**Tuning the minimum direct gap of Si2PbC3 (Imm2) by strain along [010] under uniaxial stress**

Task: find the strain along [010] under uniaxial stress at which Si2PbC3 (Imm2) has a minimum direct gap of 0.805 eV ± 0.010 eV, using PBE in GPAW 26.7.0. Only 0, +0.8, +1.6 and +2.4 % are available as settings for the runs.

At +2.4 %, the first result is 0.551 eV. Since the first run, at an extreme setting, came out too low, the search can only move in one direction. +0.8 % is next and yields 0.720 eV. A straight line through the last two results points to roughly 0.00 %. We take 0 %, the nearest setting available, and get 0.803 eV. The result is close enough to 0.805 eV, and the search ends here.